**Finding a crystal with a set work function among films with (001) faces that contain silicon**

Target: a work function of 4.77 eV, within 0.03 eV. Candidates: 11 films with (001) faces that contain silicon. Each is calculated in turn with PBEsol in VASP. The mean nearest-neighbour distance of each candidate is known from earlier calculations. The values are listed below.

```
candidate      crystal structure                    film  mean nearest-neighbour distance (Å)
MoSi2(001)                     –  8 Å, Si at the surface                               2.5192
Re2Si(001)                I4/mmm                   9.5 Å                               2.5051
CoNiSi2(001)                P2_1                   8.8 Å                               2.2905
HfTiSi(001)                 Cmcm                   6.4 Å                               2.6404
ZrPtSi(001)                 Pnma                  15.1 Å                               2.5563
CoRuSi2(001)                   –  9 Å, Ru at the surface                               2.3253
NiRuSiGe(001)               P2_1                   4.6 Å                               2.3518
LaNiSi2(001)                Cmcm                   4.1 Å                               2.4670
NiPdSi2(001)              P2_1/m                   5.8 Å                               2.3027
ZrSi(001)                   Pnma                  10.6 Å                               2.5626
HfPdSi(001)                 Pnma                  11.3 Å                               2.5469
```

Earlier results for films with (001) faces that contain silicon show a trend. Those with a larger mean nearest-neighbour distance mostly have a smaller work function. This guides the choice of candidates. CoRuSi2(001) is calculated first. It gives 4.57 eV. The value lies below the target. So the next candidate should have a smaller mean nearest-neighbour distance. CoNiSi2(001) is chosen, at 2.2905 Å. Its result is 4.76 eV. This crystal is the one sought. The search ends after two runs.